Target elastic constant C13 among crystals that contain magnesium

The 10 crystals that contain magnesium are searched for an elastic constant C13 of 125.96 GPa, within 1.00 GPa, by calculating one candidate at a time with PET-OMat-S+D3(BJ) in UPET.

The mean nearest-neighbour distance of each candidate is known from earlier calculations:

```
candidate          mean nearest-neighbour distance (Å)
MgCd4TeS4 (I-4m2)                                 2.55
MgCdPb2P4 (I-4)                                   2.55
Mg2SiSnN4 (I-4)                                   1.88
Mg4Te2SeS (P-42m)                                 2.56
MgCdGe2P4 (I-4)                                   2.38
CaMg2BiAs (P3m1)                                  2.80
Mg2TeS (P3m1)                                     2.52
Mg3Sb2 (P-3m1)                                    2.86
MgCdSn2P4 (I-4)                                   2.52
MgZnCd2Te4 (P3m1)                                 2.74
```

Earlier results for crystals that contain magnesium show that a larger mean nearest-neighbour distance mostly goes with a lower elastic constant C13. This guides the choice among the candidates.

The first candidate is MgCdSn2P4, with an elastic constant C13 of 49.62 GPa. Too low, hence a smaller mean nearest-neighbour distance. Mg2SiSnN4, at 1.88 Å, gives 126.36 GPa. With the result inside the tolerance of the target, this crystal is the one sought. The search took two runs.